## Finding the biaxial strain in its plane that gives GaInSe2 (single layer) a target minimum direct gap

The question is at which biaxial strain in its plane the minimum direct gap of GaInSe2 (single layer) reaches 1.486 eV, within 0.020 eV. I answered it with PBEsol calculations in SIESTA. For this I'm restricted to runs at 0, +0.75, +1.5 and +2.25 %.

First I tried +0.75 %. That gives 1.616 eV. The value is above the target, and with a single point I can't tell the direction, so I tried +1.5 % next, which gives 1.473 eV. Since this is within the tolerance, I ended the search here. Between the runs, an interpolation puts exactly 1.486 eV at about +1.432 %.